The question addressed here is which of 12 crystals of space group P4/mmm has a bulk modulus of 41.8 GPa, within 6.0 GPa. The bulk modulus is calculated with MACE-MPA-0 in MACE 0.3.16 for one candidate at a time.

Earlier calculations have already provided the volume per atom for every candidate, and these values are collected below.

| candidate | volume per atom (Å³) |
|---|---|
| TiVGe2 | 16.197 |
| Al3Co | 14.019 |
| Li6BrClO2 | 12.412 |
| La2ScTiO6 | 12.870 |
| Co6PtRuC2 | 10.572 |
| ZrCrN2 | 10.734 |
| Co3Cu | 11.202 |
| AlRuBi2O6 | 11.823 |
| MnGe3TeSe3 | 23.035 |
| TiCdSO2 | 14.856 |
| KLuSn2O6 | 13.301 |
| HgCdTe2 | 29.396 |

Among crystals of space group P4/mmm, a larger volume per atom has mostly gone together with a lower bulk modulus in earlier results, which provides a guide for the search.

1. The first candidate is AlRuBi2O6, and its bulk modulus is calculated to be 182.3 GPa.
2. With the value too high, the next choice is MnGe3TeSe3, which has a larger volume per atom of 23.035 Å³ and gives 61.4 GPa.
3. The result lies above the target, so the next candidate should have a larger volume per atom. This is HgCdTe2, whose volume per atom is 29.396 Å³, and it yields 42.5 GPa.

This crystal is therefore the one that was sought, and the search ends here.